For CaPd4O8 (R-3m), the biaxial strain in the (0001) plane is sought at which the in-plane stress comes to 6.296 GPa, within 0.700 GPa. Each run is a calculation with r2SCAN in VASP. The set of settings at which calculations were possible is limited to -3, -1.5, +1.5 and +3 %.

At -1.5 %, the initial run yields -3.575 GPa. The value obtained so far is too low. Since more stretching needs more tensile stress, the next run uses +3 %, which gives 6.774 GPa. This value meets the target of 6.296 GPa within the tolerance, so no further runs are required.